Setting strain along [001] under uniaxial stress for a target density in AlFe3C (Pm-3m)

This entry seeks the strain along [001] under uniaxial stress at which AlFe3C (Pm-3m) has a density of 6.688 g/cm³. A deviation of 0.006 g/cm³ is accepted. The runs use PBEsol in VASP. The permitted settings are -0.75, 0, +0.75 and +1.5 %. Runs at other settings are not possible.

At 0 % the result is 6.701 g/cm³. The value so far is too high. It is known that stretching a crystal usually lowers its density. The next setting is chosen on the side this points to. That setting is +1.5 %. It gives 6.638 g/cm³.

The target falls between the runs at 0 % and +1.5 %. The next run is placed at +0.75 %. The result is 6.670 g/cm³. The settings 0 % and +0.75 % are neighbours among those available. The target of 6.688 g/cm³ lies between their results. Neither result is within the tolerance. The closer of the two is 0 %, with 6.701 g/cm³. A straight line between the two results reaches the target at about +0.31 %.